The biaxial strain in its plane at which the electron affinity of Bi2Te3 (single layer) reaches 4.12 eV, within 0.03 eV, was sought by calculations at the HSE03 level with VASP. All structures had been relaxed previously, using PBEsol. The accessible settings are restricted to -1, 0, +1 and +2 %, and no runs are possible at any other value.

At +2 %, a value of 4.64 eV was obtained in the first run. A value above the target was obtained in the first run, which used a setting at one end of the range. The search is therefore continued on the one remaining side, with 0 %. The result is 4.32 eV. A straight line through the last two runs reaches the target at about −1.3 %. The nearest available setting, −1 %, was used next and gave 4.14 eV. The search was concluded at −1 %, where 4.14 eV meets the target of 4.12 eV. Altogether, three runs were needed.